The question is which of 10 films with (100) faces has a minimum direct gap of 1.87 eV, within 0.06 eV. The minimum direct gap is calculated for one candidate at a time with PBE in VASP.

The following table shows the mean nearest-neighbour distance of the candidates, as obtained in earlier calculations.

| candidate | crystal structure | film | mean nearest-neighbour distance (Å) |
|---|---|---|---|
| Te5Se(100) | C2 | 17.5 Å | 2.7565 |
| Al4GaAs5(100) | Imm2 | 4.1 Å | 2.4159 |
| GaAlP2(100) | P-4m2 | 9.7 Å | 2.3594 |
| Al2GaP3(100) | I-4m2 | 3.9 Å | 2.3012 |
| Sc2GeTe3Se(100) | Imm2 | 8.7 Å | 2.7078 |
| CsNa2BO3(100) | Pmmn | 5.9 Å | 1.8475 |
| Ga4InP5(100) | Imm2 | 7.9 Å | 2.3781 |
| GaInP2(100) | Pmn2_1 | 4.0 Å | 2.3642 |
| ZnAg2SiSe4(100) | I-4 | 15.0 Å | 2.3921 |
| Li2CN2(100) | I4/mmm | 5.6 Å | 1.5466 |

The choice is guided by earlier results for films with (100) faces. In these, crystals with a larger mean nearest-neighbour distance mostly have a smaller minimum direct gap.

I start with Al2GaP3(100), which gives 2.24 eV. Since the value is too high, a larger mean nearest-neighbour distance is needed. Al4GaAs5(100) has 2.4159 Å and gives 1.89 eV. This is the crystal that was looked for, so the search ends here.